The aim is to find the biaxial strain in the (100) plane at which the mean nearest-neighbour distance of ZrHf3S8 (C2/m) reaches 2.5473 Å, within 0.0020 Å. Calculations with PBE+D3(BJ) in VASP are used to answer this. The choice is limited to -1.5, 0, +1.5 and +3 %, because runs were possible only at these settings.

A first run at 0 % results in 2.5370 Å. Up to this point the value was too low. It is known that stretching a crystal usually moves its atoms apart, so the search moved to +1.5 % and obtained 2.5483 Å. The result lies close enough to 2.5473 Å to count as a match, and the search stopped here. An interpolation between the runs gives about +1.37 % as the setting for exactly 2.5473 Å.